The question is which thickness of a film with (001) faces brings the mean nearest-neighbour distance of InN (rock salt) to 2.3359 Å, within 0.0007 Å. Calculations with PET-OMat-S in UPET answer it. The set of possible settings is limited to 7, 9.3, 11.6 and 13.9 Å.

The search starts at 9.3 Å. The result is 2.3286 Å. Too low. A probe at 11.6 Å is needed to find the direction. It yields 2.3330 Å. The last step helped but fell short. At 13.9 Å, further along, the result is 2.3359 Å. The value falls inside the tolerance. The search took three runs in all.

Run log, in order of execution:

```
thickness (Å)  mean nearest-neighbour distance (Å)
9.3                                         2.3286
11.6                                        2.3330
13.9                                        2.3359
```